Selecting from crystals of space group P-3m1 by mean nearest-neighbour distance

We look for a crystal among 12 crystals of space group P-3m1 with a mean nearest-neighbour distance of 3.000 Å, to within 0.030 Å. Each candidate is calculated separately, using SevenNet-l3i5+D3(BJ) in SevenNet 0.13.0.

The following table gives the known mean atomic mass of each candidate.

| candidate | mean atomic mass (u) |
|---|---|
| Gd2SeO2 | 85.09 |
| CdI2 | 122.07 |
| Rb2PtSi2 | 84.44 |
| Mg2SiO4 | 20.10 |
| ScGaCu2O4 | 38.22 |
| La2O3 | 65.16 |
| CsRbSnF6 | 50.12 |
| ScAlCu2O4 | 32.88 |
| HfSeS | 96.51 |
| ScInCu2O4 | 43.86 |
| Gd2O3 | 72.50 |
| Li2HfN2 | 44.08 |

In earlier results for crystals of space group P-3m1, the mean nearest-neighbour distance has mostly been larger where the mean atomic mass is higher, so the mean atomic mass serves as a guide for picking candidates.

Our first calculation, for ScInCu2O4, gives a mean nearest-neighbour distance of 1.915 Å. That is too low, so the next candidate has a higher mean atomic mass: CdI2, with 122.07 u. It gives 3.003 Å. Its result is within the tolerance, so the search stops here with this crystal as the answer.